Here I looked for the biaxial strain in the (111) plane that gives ZrPtGe (half-Heusler) a density of 10.24 g/cm³, allowing a deviation of 0.02 g/cm³. All runs used MACE-MPA-0 in MACE 0.3.16. Keep in mind that we can only run the calculations at -2, -1, 0, +1 and +2 %, so the answer has to be one of those settings.

A first run at 0 % gives 10.03 g/cm³. The current result is too low, and stretching a crystal usually lowers its density. Putting those two together, the next setting to try was −2 %. It gave 10.25 g/cm³. That is within the tolerance, so the search stops here.